One candidate at a time, PBEsol runs in VASP 6.6.1 look for a crystal among 10 crystals that contain magnesium with a refractive index of 2.628, within 0.030.

From earlier calculations, the candidates have the following band gaps:

\begin{tabular}{lr}
\hline
candidate & band gap (eV) \\
\hline
MgCdTe2 (P-4m2) & 1.4 \\
Mg2SiGeN4 (I-4) & 3.4 \\
Mg3TeSe2 (I-4m2) & 2.0 \\
Mg3SeS2 (P-6m2) & 1.9 \\
MgCO3 (R-3c) & 5.0 \\
Mg3ZnSiGeO8 (P3m1) & 3.3 \\
CaMg3Se4 (Pm-3m) & 1.5 \\
Sr2MgMoO6 (I4/m) & 2.2 \\
MgCdC2O6 (R-3) & 3.7 \\
MgVAsO6 (Cm) & 2.2 \\
\hline
\end{tabular}

Since a larger band gap has mostly meant a lower refractive index for crystals that contain magnesium in earlier results, the next candidate is picked by its band gap.

Mg3SeS2 comes first. Its refractive index is 2.459. Since the result falls short of the target, the next candidate is chosen with a smaller band gap. This is MgCdTe2, with a band gap of 1.4 eV, and its calculation yields 2.641. This is the crystal that was wanted, and the search ends.